For LiNbF6 (R-3) I wanted the biaxial strain in the (0001) plane at which the minimum direct gap reaches 5.24 eV, within 0.01 eV. I searched for it with PBE calculations in CP2K. The settings are limited to -3, -2, -1 and 0 %, so any run has to use one of them.

I began with a run at −2 % and got 5.27 eV. The result lies above the target, but one run says nothing about the direction, so I added a run at −3 %. That gave 5.29 eV. The last step went the wrong way, so I tried −1 %, on the other side. It gave 5.23 eV. Since this lies within the tolerance, no further runs were needed. The search took three runs in total.